At which strain along [11-20] under uniaxial stress does the effective hole mass of WMoTe2SeS (P3m1) reach 1.07 mₑ, within 0.01 mₑ? This is answered with LDA calculations in SIESTA. Before these calculations, all structures had been relaxed with rev-vdW-DF2. The available settings are limited to -1.6, -0.8, 0, +0.8 and +1.6 %.

First run, at −1.6 %: 1.11 mₑ.

Run one sat at the edge of the available settings and came out too high. With one side left to search, −0.8 % is next. Result: 1.07 mₑ.

The target was 1.07 mₑ. This result is within tolerance, and the search stops here.